### Finding the biaxial strain in the (001) plane that gives WMoTe4 (Pm) its target volume per atom

The question for WMoTe4 (Pm) is at which biaxial strain in the (001) plane its volume per atom reaches 24.427 Å³, within 0.020 Å³. We answer it with PBE+D3(BJ) calculations in VASP. For this study, runs are limited to -3, -2, -1 and 0 %, with nothing in between.

First up is -1 %, giving 24.398 Å³. So far the result is too low. We know that stretching a crystal usually gives it more volume, so that points to 0 % as the next setting. It gives 24.481 Å³. The search ends without a match. -1 % and 0 % are neighbouring settings whose results bracket 24.427 Å³, yet both miss the tolerance. Best available: -1 %, with 24.398 Å³. Interpolating linearly between them gives about -0.7 %.